At what share of O replaced by N does the maximum gap near the Fermi level of Si3SnO8 (Cmmm) reach 3.02 eV, within 0.02 eV? We answer this with LDA calculations in Quantum ESPRESSO 7.5. The calculations can be done at 0, 3.12, 6.25 and 12.5 %. No other settings are available.

Our first setting is 3.12 %. It gives 3.14 eV. The result is too high. To see which way to go, we need a second run. At 0 % we get 3.68 eV. That step went the wrong way. So the next run is at 6.25 %, on the other side. It gives 3.06 eV. The value moved toward the target, but not all the way. The next setting is 12.5 %, further on. There we get 3.02 eV. That is within the tolerance, so the search stops here.

Here are all the runs from above, in the order in which they were done.

| share replaced (%) | max. gap near the Fermi level (eV) |
|---|---|
| 3.12 | 3.14 |
| 0 | 3.68 |
| 6.25 | 3.06 |
| 12.5 | 3.02 |